Calculations with HSE06@PBE in GPAW were used to locate the thickness of a film with (110) faces at which the minimum direct gap of InP (zinc blende) came to 1.77 eV, within 0.04 eV. The crystal structures had been relaxed with PBEsol before these calculations. Only the settings 4.2, 8.3, 12.5 and 16.6 Å were available for the calculations.

The first run, at 4.2 Å, gave 2.53 eV. An extreme setting was used first, and its result was too high. This left settings on one side only. Of these, 8.3 Å was calculated next, with a result of 1.94 eV. The previous step moved toward the target without reaching it. A run further along, at 16.6 Å, yielded 1.66 eV. The results at 8.3 Å and 16.6 Å bracketed the target. A run at 12.5 Å, within this interval, gave 1.75 eV. With this value within the tolerance, the search ended.